We search 9 crystals that contain tantalum for a Young's modulus of 430.5 GPa, within 10.0 GPa. The calculations use MACE-MPA-0 in MACE 0.3.16. One candidate is done at a time.

The table lists the volume per atom of each candidate. The values come from earlier calculations.

```
candidate	volume per atom (Å³)
HfTaNb2C4 (P-6m2)	13.375
HfTaSiC (P4/mmm)	14.814
Na3TaS4 (P-43m)	40.962
Ta2Al9W (Fmmm)	14.957
TaNbAl4 (Imma)	16.093
TaNbC2 (P4/mmm)	11.309
Ba3TaSn2O9 (P4/mmm)	14.810
Ta3Ru5W2 (P4/mmm)	15.599
Ta2Nb4O15 (Cm)	13.414
```

The choice rests on earlier results for crystals that contain tantalum. In these, the Young's modulus mostly falls as the volume per atom rises.

For Ta3Ru5W2, the first candidate, the calculation gives 210.7 GPa. Since the result is too low, the next candidate has a smaller volume per atom. This is TaNbC2, with 11.309 Å³. Its result: 504.9 GPa. From the last two results, a straight line gives a volume per atom of about 12.394 Å³. The candidate HfTaNb2C4, at 13.375 Å³, is nearest. It gives 220.6 GPa. After three runs, no crystal was found. The wanted crystal should have a volume per atom from 11.309 Å³ to 13.375 Å³. This follows from the results and from the rule that guided the search. None of the remaining candidates falls in that window. The nearest value came from TaNbC2: 504.9 GPa.